**A target band gap among crystals of four elements**

Using VASP 6.6.1 with HSE06, we calculate the band gap of 14 crystals of four elements one at a time until one comes within 0.200 eV of 3.513 eV. The geometries were taken from an earlier relaxation carried out with PBEsol. The candidates and their known mean atomic mass are as follows.

| candidate | structure | mean atomic mass (u) |
|---|---|---|
| MgCd3Te2Se2 | P3m1 | 97 |
| MgZnSiO4 | I2_12_12_1 | 26 |
| Si3GeN4O2 | P1 | 24 |
| Ta2CuAgO6 | R32 | 63 |
| AlGaIn2Sb4 | Pmm2 | 102 |
| Sc3Al2BN6 | C2/m | 24 |
| Al3GaAsN3 | Amm2 | 33 |
| Cs2CdPbCl6 | Fm-3m | 80 |
| BaCaMg4P4 | P2/m | 40 |
| SnPb2TeS2 | C2/m | 121 |
| K2AuBiI6 | Fm-3m | 125 |
| ScAl4BN6 | P3m1 | 21 |
| BeHg2SeS2 | I-4m2 | 92 |
| AlIn3As2P2 | Pm | 73 |

Looking at earlier results for crystals of four elements, a higher mean atomic mass usually comes with a smaller band gap. The search makes use of this.

First up is MgCd3Te2Se2, which gives 1.250 eV.

Since the result is below the target, the next candidate should have a lower mean atomic mass. We pick BaCaMg4P4 (40 u), which gives 1.909 eV.

The value falls short, so we move to ScAl4BN6, with a lower mean atomic mass of 21 u, and obtain 3.614 eV.

This is the crystal we were looking for, so the search stops here.